For GeS2 (P4_2/nmc), the task is to locate the share of Ge replaced by Si that gives a volume per atom of 21.287 Å³, with a tolerance of 0.080 Å³. The runs are done with MACE-MPA-0+D3(BJ) in MACE. We cannot choose the setting freely, because runs are possible only at 0, 25, 50, 75 and 100 %.

The search begins at 25 %, where the value is 21.678 Å³. The result is too high, but from one point we cannot yet see the direction. A second run at 75 % gives 20.810 Å³. The linear estimate from the last two runs is about 48 %. The nearest available setting is 50 %, and there the value is 21.255 Å³. This result is close enough to the target of 21.287 Å³, and the search stops after three runs.